We want to find the biaxial strain in the (111) plane at which Mg3NF3 (Pm-3m) has a band gap of 6.2 eV, give or take 0.1 eV. To get there, we run G0W0@PBE in VASP. The atomic positions and cells were relaxed with PBEsol first. The runs are limited to -1.2, 0, +1.2 and +2.4 %, with nothing in between.

First try: 0 %, which gives 6.4 eV. The value is above the target, but one run doesn't tell us which way to move. At −1.2 % we get 6.6 eV. A linear estimate based on the last two runs says about +1.2 %. The nearest setting we have is +1.2 %, giving 6.2 eV. This is close enough to 6.2 eV, within the tolerance, so the search is done after three runs.